The question is at which shear strain between [110] and [001] the band gap of ZnTe (zinc blende) reaches 1.082 eV. A tolerance of 0.007 eV is allowed. Calculations with PBEsol in FLEUR answer it. Before these calculations, the structures had been relaxed with r2SCAN. We can run the calculation at 0, +1.5, +3 and +4.5 %, and at no other setting.

First run: at +3 %, the value is 1.031 eV. The result falls short of the target. We need a second point to see the trend. At 0 %, the value is 1.130 eV. Draw a straight line through the last two points. It meets the target near +1.5 %. At +1.5 %, the closest setting, we get 1.081 eV. This matches the target of 1.082 eV within the tolerance. The search ends after three runs.